### Identification of a crystal with a given minimum direct gap from among crystals of the CsCl type

Using G0W0@PBE in ABINIT, the minimum direct gap is calculated for one candidate after another, in order to find which of 11 crystals of the CsCl type reaches 2.55 eV within 0.20 eV. Prior to the calculations, each crystal structure had been relaxed with PBEsol. For each candidate, the already known mean atomic mass is listed below.

| candidate | mean atomic mass (u) |
|---|---|
| TlI | 165.64 |
| TlCl | 119.91 |
| KBr | 59.50 |
| KCl | 37.27 |
| LiI | 66.92 |
| RbBr | 82.69 |
| CsBr | 106.41 |
| CsF | 75.95 |
| RbCl | 60.46 |
| CsH | 66.96 |
| CsAu | 164.94 |

Among crystals of the CsCl type, the minimum direct gap has in earlier results mostly fallen as the mean atomic mass rises, and the search is guided accordingly. Starting with CsF, the calculated minimum direct gap is 8.85 eV. The value is too high. Taking TlI next, whose mean atomic mass is 165.64 u and thus higher, gives 2.72 eV. This lies within the tolerance, and the crystal is accordingly the one sought.